At which share of Ti replaced by Hf does the density of states near the Fermi level of Ti2SiGe (Pmmm) reach 0.485 states/eV per atom, within 0.010 states/eV per atom? Calculations with LDA in GPAW should answer this. The structures come from an earlier relaxation with PBE. The available settings are 0, 25, 50, 75 and 100 %, and no others.

We start at 75 % and get 0.553 states/eV per atom.
The value is above the target. To see which way the setting acts, we try 100 % and get 0.486 states/eV per atom.
This meets the target, and we stop.